**Searching crystals that contain oxygen for a target band gap**

Which of 11 crystals that contain oxygen has a band gap of 1.54 eV, within 0.20 eV? We calculate the band gap candidate by candidate with LDA in SIESTA. We take the formation energy of each candidate from earlier calculations and collect it in the table below.

\begin{tabular}{lr}
\hline
candidate & formation energy (eV/atom) \\
\hline
HfSiO4 (Ima2) & -3.27 \\
Mg4GaCuO6 (P2/m) & -2.52 \\
HfO2 (I4\_1/amd) & -3.94 \\
AgBiO2 (R-3m) & -0.88 \\
ScGa2InO6 (R3) & -2.55 \\
LiGaO2 (Pna2\_1) & -2.33 \\
NaTaO2 (P6\_3/mmc) & -2.69 \\
Bi3SbBr4O4 (I4mm) & -1.49 \\
MgZn2GaInO6 (Pm) & -2.16 \\
Cd4SO3 (Pm-3m) & -1.12 \\
Y2Ge2O5 (P-3m1) & -2.53 \\
\hline
\end{tabular}

Among crystals that contain oxygen, a higher formation energy has mostly gone together with a smaller band gap in earlier results, and the search makes use of this.

For Cd4SO3, the first candidate, we obtain a band gap of 0.00 eV.

Since the result is too low, we go to a lower formation energy: MgZn2GaInO6, at −2.16 eV/atom, gives 1.07 eV.

The last two results define a line that meets the target at a formation energy of roughly −2.62 eV/atom. We choose NaTaO2, with −2.69 eV/atom, and get 1.50 eV.

That is within the tolerance, so the search has found its crystal.